For InSbTe3 (single layer) I look for the share of Te replaced by Se that brings the band gap to 0.68 eV, give or take 0.02 eV, using PBEsol in Quantum ESPRESSO. The settings available to me are 0, 16.7, 66.7, 83.3 and 100 %, and no others.

The first setting I try is 0 %. Result: 0.22 eV. The first run already sat at an end of the available settings and gave a value that is too low. Only one direction is left to try. I took 16.7 %, which gives 0.30 eV. Drawing a straight line through the last two results, I expect the target near 96 %. I run the closest setting, 100 %, and get 0.67 eV. That is inside the tolerance, and I need no further runs.